### Search for a target minimum direct gap among crystals of two elements

Aim: find which of 11 crystals of two elements reaches a minimum direct gap of 3.74 eV, give or take 0.30 eV. Method PBEsol+D3(BJ), program VASP, one crystal at a time. Earlier calculations give the following formation energy for the candidates:

\begin{tabular}{lrr}
\hline
candidate & structure & formation energy (eV/atom) \\
\hline
BeO & zinc blende & -2.855 \\
SnO2 & R32 & -1.313 \\
SiO2 & I-4 & -2.876 \\
SnC & wurtzite & 0.704 \\
BeO & wurtzite & -2.861 \\
CO2 & R32 & -0.941 \\
CdCl2 & R-3m & -1.176 \\
SnS2 & CdI2 type & -0.608 \\
BeO & rock salt & -2.461 \\
CO2 & I-4m2 & -1.066 \\
GeO2 & R32 & -1.557 \\
\hline
\end{tabular}

For crystals of two elements, earlier results suggest that the minimum direct gap is mostly smaller where the formation energy is higher. I pick candidates on that basis.

First candidate: SiO2. Its minimum direct gap comes out as 5.88 eV.

Too high, so next a crystal with a higher formation energy: BeO (rock salt), at -2.461 eV/atom. It gives 8.86 eV.

The result for BeO (rock salt) moved away from the target, against the rule of thumb, so formation energy is not all that counts. I carry on. Since the value is too high, I pick SnS2, whose formation energy is higher at -0.608 eV/atom. Result: 1.64 eV.

The linear estimate from the last two results is a formation energy of roughly -1.147 eV/atom. The closest remaining candidate is CdCl2, at -1.176 eV/atom. Result: 3.63 eV.

This crystal meets the target of 3.74 eV, and the search is over.